Which of 14 crystals that contain caesium has a band gap of 6.2 eV, within 0.2 eV? I worked through them one at a time with HSE06+D3(BJ) calculations in VASP 6.6.1. All geometries had been relaxed with PBE before I ran these calculations. I started from the mean atomic mass, which is known for all candidates:

| candidate | structure | mean atomic mass (u) |
|---|---|---|
| Cs2Rb2Se3S3 | Cm | 77.0 |
| Cs2BrCl | P4/mmm | 95.3 |
| CsCdF3 | cubic perovskite | 60.5 |
| Cs4Sn3PbI12 | I4/m | 130.9 |
| Cs6Br4O | R-3c | 103.0 |
| Cs2InAuBr6 | Fm-3m | 105.7 |
| Cs5AgS3 | P-62m | 96.5 |
| Cs6BiSb | P4/mmm | 141.0 |
| Cs2InCuBr6 | Fm-3m | 92.4 |
| CsLi3O2 | P-3m1 | 31.0 |
| CsPbF3 | cubic perovskite | 79.4 |
| Cs5RbBr6 | P2/m | 102.5 |
| CsCl | rock salt | 84.2 |
| Cs3Sb | Fm-3m | 130.1 |

For crystals that contain caesium, earlier results show that those with a higher mean atomic mass mostly have a smaller band gap, so I used that to guide the choice. First I calculated Cs2BrCl and got 5.6 eV. To bring the value up, CsCl is chosen for its lower mean atomic mass (84.2 u). Result: 6.1 eV. This crystal is the one I was searching for.